**Band gap among crystals that contain calcium**

The task is to find, among 11 crystals that contain calcium, one with a band gap of 4.34 eV, within 0.20 eV. Candidates are calculated one by one with LAK in VASP. The table lists the formation energy of each candidate from earlier calculations.

```
candidate,structure,formation energy (eV/atom)
Ca2Ti2O5,P4/mmm,-3.172
CaHfO3,cubic perovskite,-3.591
CaHf2PbO6,Pmm2,-3.298
Ca2BiSbO6,C2/m,-2.309
SrCa2SbN,P4/mmm,-1.082
Ca2NCl,P-3m1,-1.719
Ca3PbO,Pm-3m,-1.681
CaZnO2,I4_1/amd,-2.425
Ca2N,R-3m,-0.829
Sr2CaAsBr3,P4/mmm,-2.128
Ca3InO,Pm-3m,-1.548
```

For crystals that contain calcium, formation energy and band gap mostly move in opposite directions in earlier results. A higher formation energy thus points to a smaller band gap. This rule is limited to crystals that contain calcium.

The search begins with CaHf2PbO6. The result is 3.91 eV.

Too low. Next comes CaHfO3, whose formation energy is lower at −3.591 eV/atom. Its result is 4.47 eV.

This is within the tolerance. The search is complete.